Which of the crystals of space group P3m1 that contain gold has the wanted density?

Which of 10 crystals of space group P3m1 that contain gold has a density of 8.6 g/cm³, within 0.1 g/cm³? To answer this, we calculate the density with r2SCAN in the unnamed plane-wave code, one candidate at a time. We start from the mean atomic mass, which is known for all candidates. It is listed here:

```json
[
  {"candidate": "NiAuSnSb", "mean atomic mass (u)": 124.0},
  {"candidate": "InCuAuSn", "mean atomic mass (u)": 123.5},
  {"candidate": "InAuPtSn", "mean atomic mass (u)": 156.4},
  {"candidate": "In2Cu2Au", "mean atomic mass (u)": 110.7},
  {"candidate": "InAuPdSn", "mean atomic mass (u)": 134.2},
  {"candidate": "AuBSe2", "mean atomic mass (u)": 91.4},
  {"candidate": "Al2CuAu", "mean atomic mass (u)": 78.6},
  {"candidate": "AuBO2", "mean atomic mass (u)": 59.9},
  {"candidate": "InCuAuSb", "mean atomic mass (u)": 124.3},
  {"candidate": "AuBS2", "mean atomic mass (u)": 68.0}
]
```

The choice is guided by earlier results for crystals of space group P3m1 that contain gold. In these, a higher mean atomic mass mostly comes with a higher density.

1. First we calculate NiAuSnSb and obtain 10.4 g/cm³.
2. This is above the target. A lower mean atomic mass should help. Al2CuAu has a mean atomic mass of 78.6 u, and its result is 8.6 g/cm³.

This crystal therefore meets the target, and the search stops after two runs.